The target is a band gap of 1.535 eV for Ga8Se5S3 (P3m1), with a tolerance of 0.003 eV. We vary the pressure and calculate each setting with r2SCAN+D3(BJ) in the unnamed code. Keep in mind that calculations can be run only at 0, 0.5, 1 and 2 GPa, so the answer has to be one of these settings.

The first run, at 0 GPa, gives 1.541 eV.

Because the first run already sat at the end of the range and came out too high, every remaining setting lies on one side of it. We therefore continued with 0.5 GPa and obtained 1.534 eV.

This is within the tolerance, so the search ends here.